## Finding the number of layers that gives Sn2SeS3 (Pm) the wanted band gap

Which number of layers gives Sn2SeS3 (Pm) a band gap of 1.493 eV, within 0.020 eV? Calculations with HSE06 in VASP settle this. The crystal structures used here are relaxed beforehand with PBE+D3(BJ). We can run the calculations only at 1, 2, 3 and 4 layers.

The first run, at 2 layers, gives 1.626 eV. The value is too high. With only one run we cannot tell the direction, so a second run at 3 layers follows and gives 1.582 eV. The direction is right but the step falls short. A run at 4 layers gives 1.504 eV. The result falls within the tolerance, and we stop after three runs.